Calculations with r2SCAN in the unnamed plane-wave code, one candidate at a time, are to find which of 13 crystals that contain aluminium has a band gap of 3.6 eV within 0.2 eV.

The table below lists the mean nearest-neighbour distance of every candidate, taken from earlier calculations.

| candidate | structure | mean nearest-neighbour distance (Å) |
|---|---|---|
| LaYAl2O6 | P4/mmm | 2.019 |
| Al7Cu | Cmmm | 2.746 |
| Ga3AlN4 | Amm2 | 1.903 |
| AlCu | Pmmn | 2.502 |
| Zn3Al | Cu3Au type | 2.759 |
| BaAl3Cu | I4mm | 2.756 |
| Al8NiCuMo2 | P4/mmm | 2.547 |
| AlIn3O6 | Cm | 1.992 |
| Al2In3As5 | Imm2 | 2.513 |
| YAlSi2O7 | C2 | 1.697 |
| Al2Ni3Pt3 | Fmmm | 2.605 |
| AlSiP3 | Pnma | 2.259 |
| Al4GaN5 | I-4 | 1.896 |

In crystals that contain aluminium, as earlier results show, the band gap mostly falls as the mean nearest-neighbour distance rises, being smaller where the mean nearest-neighbour distance is larger, and the choice follows this.

The calculation for Al7Cu, taken first, yields 0.0 eV. Since the result is too low, LaYAl2O6 is taken next, with its smaller mean nearest-neighbour distance of 2.019 Å. It gives 3.7 eV. This is the crystal in question, and no further candidates need be examined.